The question is at which share of Ti replaced by Sn the mean nearest-neighbour distance of HfTi3O8 (Immm) reaches 2.09 Å. A tolerance of 0.01 Å is allowed. Calculations with PBE in Quantum ESPRESSO 7.5 answer it. The search is limited to the settings 0, 33.3, 66.7 and 100 %.

We start at 0 %. The result is 1.97 Å. An extreme setting was tried first. The value there is too low. Only one direction is left open. Setting 66.7 % is run next. It yields 2.02 Å. The last step went the right way but not far enough. So the next run is at 100 %, further on. It gives 2.09 Å. This matches the target of 2.09 Å within the tolerance. The search ends after three runs.